At which biaxial strain in the (0001) plane does the density of RuMo7N8 (P-3m1) come to 9.606 g/cm³, within 0.010 g/cm³? Calculations with PBEsol, run in Quantum ESPRESSO 7.5, are used to settle this. The available settings are -1.5, -1, -0.5 and 0 %, and runs at any other setting are not possible.

A first calculation at 0 % yields 9.399 g/cm³. The value obtained so far is too low. Because stretching a crystal usually lowers its density, the search moves to −0.5 %, which gives 9.467 g/cm³.

A straight line through the last two runs reaches the target at about −1.52 %. The nearest available setting is −1.5 %, which gives 9.604 g/cm³. The value is close enough to the target, and the workflow ends the search at this point.